Calculations with PBE in GPAW are used to establish the thickness of a film with (10-10) faces that gives AlSb (wurtzite) an ionisation energy of 4.87 eV, to within 0.02 eV. The available settings are restricted to 3.8, 7.6, 11.4 and 15.2 Å.

The search is begun at 15.2 Å, where 4.82 eV is found. At the outermost setting used in the first run, the value came out too low, which leaves only the settings on one side. Of these, 7.6 Å is taken next and gives 4.92 eV.

The target lies between the results at 7.6 Å and 15.2 Å, so 11.4 Å is tried next. It gives 4.86 eV. The target of 4.87 eV is thus reached within the tolerance, and the search ends here.